# Search over pressure for a chosen lattice parameter a of MgB2 (P6/mmm)

The question is at which pressure the lattice parameter a of MgB2 (P6/mmm) reaches 3.019 Å, within 0.004 Å. This is answered by calculations with r2SCAN in the unnamed code. Calculations can be carried out at 0, 5, 10 and 20 GPa only.

The first run, at 0 GPa, gives 3.065 Å. The value so far is too high. Since pressure usually shortens the lattice parameters, the next run uses 10 GPa, which gives 3.017 Å. This falls within the tolerance, so the search is complete after two runs.